The aim of this search is an effective hole mass of 1.312 mₑ within 0.070 mₑ among 13 crystals that contain niobium. The effective hole mass of each candidate was calculated individually with LDA in GPAW. Before these calculations, I relaxed all structures with PBEsol. The band gap of each candidate is known from earlier calculations and is listed below.

| candidate | structure | band gap (eV) |
|---|---|---|
| NbInO4 | P-4m2 | 2.0 |
| Li2TaNbO6 | R3 | 3.4 |
| NbAg3Se4 | P-43m | 1.3 |
| TaNb2VO10 | Pm | 1.6 |
| Nb2Sn2Pb4O13 | Imm2 | 1.4 |
| Li2TaNbO6 | P4/m | 2.0 |
| LiNbO3 | R3c | 3.4 |
| NbVO5 | Pm | 0.9 |
| KLiNb2Se4 | P-3m1 | 0.6 |
| Nb2ZnCdSe7 | C2 | 0.3 |
| TaNbN2 | Imm2 | 0.4 |
| NbTl3Se2S2 | Fmm2 | 1.5 |
| NbCu3Se3S | R3m | 1.3 |

For crystals that contain niobium, earlier calculations show that the effective hole mass mostly rises with the band gap: a larger band gap usually comes with a larger effective hole mass. This guided my choice. Starting with TaNb2VO10, I obtain 2.248 mₑ. To bring the result down, I turned to TaNbN2, which has a smaller band gap of 0.4 eV. Its result is 0.162 mₑ. Since the result falls short of the target, the next candidate has a larger band gap. I took NbTl3Se2S2 (1.5 eV) and obtained 0.484 mₑ. Based on the results so far and the rule that guided the search, the crystal I was looking for should have a band gap between 1.5 eV and 1.6 eV. None of the candidates I had not yet tried falls in that range, so I ended the search after three runs. The closest result was that of NbTl3Se2S2, with 0.484 mₑ.